At which pressure does the density of Na6AsPO8 (P23) come to 2.893 g/cm³, within 0.020 g/cm³? We answer this with PET-OMat-S calculations in UPET. Runs are available at 0, 2.5, 5 and 7.5 GPa and at no other setting.

The first run, at 0 GPa, gives 2.764 g/cm³. The value so far is too low. Since pressure raises the density, the search moves to 2.5 GPa, which gives 2.897 g/cm³. This falls inside the tolerance, and no further run is needed. Interpolating between the runs, we expect exactly 2.893 g/cm³ at about 2.42 GPa.